Selecting from crystals that contain gallium by bulk modulus

We search 9 crystals that contain gallium for one with a bulk modulus of 73 GPa (to within 1 GPa), calculating candidates one by one with PBE+D3 in VASP 6.6.1.

The table below lists the volume per atom for every candidate, taken from earlier calculations.

```
candidate,structure,volume per atom (Å³)
CaLiGaAs2,P3m1,21.090
GaSb,zinc blende,29.378
GaAs,zinc blende,23.251
GaAs,NiAs type,19.295
GaInSb2,P-4m2,32.399
GaInAs2,P-4m2,26.012
GaInCu2O4,P-3m1,12.620
GaAs,rock salt,19.134
GaAs,wurtzite,23.226
```

In earlier results for crystals that contain gallium, candidates with a larger volume per atom were mostly those with a lower bulk modulus. This informs which one we try next.

1. Our first calculation, for GaInAs2, yields 57 GPa.
2. The result is below the target. Next is GaAs (zinc blende), with a smaller volume per atom of 23.251 Å³, giving 65 GPa.
3. Fitting a straight line to the last two results gives a volume per atom near 20.490 Å³. Running CaLiGaAs2, at 21.090 Å³, yields 50 GPa.
4. The result for CaLiGaAs2 moved away from the target, against the rule of thumb, so the volume per atom is not all that counts. We continue the search. Since the value falls short, we try GaAs (rock salt), whose volume per atom is smaller at 19.134 Å³. It gives 74 GPa.

This crystal is the one we were looking for, and the search ends here after four runs.